Calculations with PBEsol in the unnamed code serve to establish the biaxial strain in the (001) plane at which HgSe (zinc blende) attains a density of 7.93 g/cm³, within 0.01 g/cm³. The available runs are restricted to the settings 0, +1.5, +3 and +4.5 %.

Starting at 0 %, the calculation returns 8.05 g/cm³. As the current value is too high and stretching a crystal usually lowers its density, the search moves to +3 %. The result there is 7.96 g/cm³.

From the last two runs, a linear estimate puts the target at approximately +4.0 %. The next run is therefore at +4.5 %, the nearest setting available, and gives 7.93 g/cm³. The result agrees with the target of 7.93 g/cm³ within the tolerance, so no further run is needed.